Locating a wanted Debye temperature among crystals of two elements

This section seeks, among 12 crystals of two elements, a crystal whose Debye temperature equals 417.8 K to within 9.0 K, with each candidate calculated in turn using GFN1-xTB as implemented in tblite. For all candidates the mean atomic mass is known in advance, as the following table shows.

```
candidate    structure  mean atomic mass (u)
TiIr7            Fm-3m                 174.2
Si2Sn            I-4m2                  58.3
Ge3C                Cm                  57.5
Si7Sn3             R3m                  55.3
Si5Sn           P2_1/m                  43.2
Ge7C             P-43m                  65.1
SiGe         rock salt                  50.4
Si5Sn3           P-43m                  62.1
GeC7             P-43m                  19.6
AgBr       zinc blende                  93.9
CuBr          wurtzite                  71.7
ZrS2            Pca2_1                  51.8
```

Among crystals of two elements, a higher mean atomic mass has mostly gone together with a lower Debye temperature in earlier results, which provides a guide for the search. The search opens with Si7Sn3, for which the Debye temperature comes to 335.2 K. The result lies below the target, so the next candidate should have a lower mean atomic mass. This is Si5Sn, whose mean atomic mass is 43.2 u, and it yields 414.1 K. This is accordingly the crystal that the search set out to find.